We want to find the biaxial strain in the (110) plane at which KMgSb (P4/nmm) has a density of 3.33 g/cm³, give or take 0.01 g/cm³. The runs use r2SCAN+D4 in VASP 6.6.1. Only the following settings are available for runs: -4.5, -3, -1.5 and 0 %.

Our first setting is 0 %, which gives 3.25 g/cm³. The result so far is too low. Since stretching a crystal usually lowers its density, the next run moves to -3 %, which gives 3.39 g/cm³.

Going by a straight line through the two latest results, the target should be at roughly -1.7 %. So we take -1.5 %, the nearest available, and obtain 3.32 g/cm³. At -1.5 % we reach 3.32 g/cm³, so the target is met. In all, three runs were needed.

The runs described above are collected below in the order they were made.

<table>
<tr><th>strain (%)</th><th>density (g/cm³)</th></tr>
<tr><td>0</td><td>3.25</td></tr>
<tr><td>-3</td><td>3.39</td></tr>
<tr><td>-1.5</td><td>3.32</td></tr>
</table>